At what biaxial strain in the (001) plane does the density of Cr3Si (Pm-3n) reach 6.55 g/cm³, within 0.01 g/cm³? This is determined by calculations with r2SCAN in VASP. Runs can be carried out at the following settings only: 0, +1, +2 and +3 %.

At 0 %, the first calculation yields 6.83 g/cm³. It is known that stretching a crystal usually lowers its density. With the current value too high, this points to +1 % as the next setting, which gives 6.74 g/cm³. By a linear estimate from the last two runs, the target lies near +3.1 %. The closest available setting, +3 %, gives 6.55 g/cm³. The result lies within the tolerance of the target value, so the search is complete after three runs.